Which of the 10 crystals of space group I-4 has a minimum direct gap of 2.8 eV, to within 0.1 eV? Calculations with mBEEF in VASP 6.6.1 answer this, taking one candidate at a time.

Values of mean atomic mass, already known for all candidates, are as follows.

| candidate | mean atomic mass (u) |
|---|---|
| HfZnCu2Se4 | 86 |
| SnSiO4 | 35 |
| HfSnS4 | 71 |
| SiGeO4 | 27 |
| LiGaSnS4 | 46 |
| GaAgSnS4 | 61 |
| GaAuSnS4 | 73 |
| NaGaSnS4 | 49 |
| Be2GeSnAs4 | 64 |
| TiSiO4 | 23 |

In earlier results for crystals of space group I-4, the minimum direct gap mostly falls as the mean atomic mass rises: a higher mean atomic mass goes with a smaller minimum direct gap. The candidates are chosen accordingly.

The first candidate is HfZnCu2Se4, with a minimum direct gap of 1.5 eV. Too low. Next: Be2GeSnAs4, with a lower mean atomic mass (64 u). Result: 1.4 eV. Deviation: the result for Be2GeSnAs4 lies further from the target, although its mean atomic mass suggested otherwise. The mean atomic mass is not decisive by itself. The search is continued. Since the value lies below the target, LiGaSnS4 is chosen for its lower mean atomic mass of 46 u. It yields 2.8 eV. This crystal is the one sought, and the search ends after three runs.